**Finding the biaxial strain in the (001) plane that gives MgZn2Te3 (Imm2) a chosen minimum direct gap**

For MgZn2Te3 (Imm2), I searched for the biaxial strain in the (001) plane that gives a minimum direct gap of 1.95 eV within 0.01 eV, using calculations with r2SCAN in the unnamed code. I could only run the calculations at 0, +1, +2 and +3 %.

I started at 0 % and got 2.12 eV. I began with the extreme setting, but the value it gave was too high. All remaining settings lay on one side of it. With +1 % I obtained 2.04 eV. I drew a straight line through my last two results, which crosses the target near +2.1 %. The nearest setting available was +2 %, giving 1.95 eV. The result is within the tolerance, which ended the search after three runs.